Among 16 crystals that contain bismuth, one with a band gap of 1.833 eV to within 0.100 eV is sought. Each candidate in turn is calculated with mBJ in VASP. All structures used here had first been relaxed with PBE. The search can draw on the mean atomic mass of each candidate, already known and given in the table below.

| candidate | structure | mean atomic mass (u) |
|---|---|---|
| LiSn2BiO6 | P4/mmm | 55 |
| Cs2TlBiI6 | Fm-3m | 144 |
| KZr2BiO6 | P4/mmm | 53 |
| CuBiO2 | P3m1 | 76 |
| Bi2O3 | R-3c | 93 |
| InPb2BiO6 | Fm-3m | 83 |
| PbBiSbO6 | P312 | 70 |
| NaZr2BiO6 | P4/mmm | 51 |
| B3BiO6 | C2 | 34 |
| GaIn2BiSe6 | R3 | 98 |
| LiBiO3 | C2/c | 53 |
| K6BiSbS8 | Cm | 51 |
| GeBi2Te3S | Imm2 | 129 |
| Zr4BiSb3O14 | R-3m | 53 |
| K3BiS4 | Cmc2_1 | 57 |
| Bi4PIO4 | C2/m | 106 |

Since earlier results for crystals that contain bismuth mostly pair a higher mean atomic mass with a smaller band gap, the candidates are chosen accordingly.

The search starts with Bi2O3, which gives 3.128 eV. The value exceeds the target, so the search moves to a higher mean atomic mass, taking Cs2TlBiI6 (144 u). Its result is 1.785 eV. This crystal is therefore the one sought, and the search ends.